I am looking for a crystal among 17 crystals that contain oxygen whose density is 7.076 g/cm³, within 0.200 g/cm³. Each candidate is calculated in turn with PBE+D4 in the unnamed code. For all candidates the mean atomic mass is known in advance:

| candidate | mean atomic mass (u) |
|---|---|
| Sr3SnO (Pm-3m) | 79.51 |
| TiO2 (P4_2/mnm) | 26.62 |
| Cu2O (Pn-3m) | 47.70 |
| SnO2 (Pa-3) | 50.24 |
| CdO (rock salt) | 64.20 |
| MgO (rock salt) | 20.15 |
| Li2O (antifluorite) | 9.96 |
| CaO (rock salt) | 28.04 |
| Sr2SO (P4/mmm) | 55.82 |
| Hf2Pd2Se2Br2O3 (P1) | 85.05 |
| SnO2 (rutile) | 50.24 |
| CoO (WC type) | 37.47 |
| PbHNO4 (P1) | 40.89 |
| FeO (rock salt) | 35.92 |
| CO2 (I-42d) | 14.67 |
| SiO2 (P4_32_12) | 20.03 |
| SnO (P4/nmm) | 67.35 |

For crystals that contain oxygen, those whose mean atomic mass is higher have mostly had a density that is higher as well, according to earlier results. That guides which candidate comes next.

I start with Sr2SO, which gives 4.071 g/cm³. The value falls short, so I move to Hf2Pd2Se2Br2O3, where the mean atomic mass is higher (85.05 u). It gives 7.115 g/cm³. This is the crystal that was looked for, so the search ends here.